# A target electron affinity among films that contain oxygen

We searched 12 films that contain oxygen for an electron affinity of 1.65 eV (tolerance 0.09 eV), calculating one candidate after another with PBE in GPAW 26.7.0. Previous calculations provide the mean nearest-neighbour distance for every candidate, listed below.

| candidate | crystal structure | film | mean nearest-neighbour distance (Å) |
|---|---|---|---|
| CaPbO2(100) | Pmma | 4.9 Å | 2.241 |
| GeSe2O6(010) | P2_1/c | 7.0 Å | 1.754 |
| Sr2HfSnO6(100) | I4/m | 5.8 Å | 2.102 |
| Pb2ClOF(110) | Cmme | 10.6 Å | 2.406 |
| TiO2(100) | C2/m | 17.6 Å | 1.857 |
| Sr2TiSnO6(100) | I4/m | 11.3 Å | 2.061 |
| HfSiO4(110) | F-43m | 11.7 Å | 1.688 |
| SnO2(100) | I-4 | 10.0 Å | 1.966 |
| AlInCu2O4(010) | C2/m | 4.6 Å | 1.872 |
| ZnO(10-10) | wurtzite | 8.5 Å | 1.925 |
| NaAlO2(010) | Pna2_1 | 10.6 Å | 1.887 |
| Mg4CdO5(010) | Immm | 6.6 Å | 2.147 |

The choice is guided by earlier results for films that contain oxygen: in these, a larger mean nearest-neighbour distance usually comes with a smaller electron affinity.

For Sr2HfSnO6(100), the first candidate, the electron affinity is 2.50 eV.

Too high. A larger mean nearest-neighbour distance should help, so CaPbO2(100) (2.241 Å) comes next, giving 1.62 eV.

This is the crystal sought, so the search ends here.